### Finding the biaxial strain in the (11-20) plane that gives Ge3Sn (P3m1) the wanted volume per atom

Goal: find the biaxial strain in the (11-20) plane at which the volume per atom of Ge3Sn (P3m1) reaches 27.34 Å³, within 0.03 Å³. Calculations with vdW-DF-cx in SIESTA 5.4.2 answer this. Possible settings: 0, +0.5, +1 and +1.5 % only.

Starting at +1 %: 27.12 Å³. Stretching a crystal usually gives it more volume. With the current value too low, that points to +1.5 %, which gives 27.33 Å³. Target reached within the tolerance after two runs, so no further runs are needed.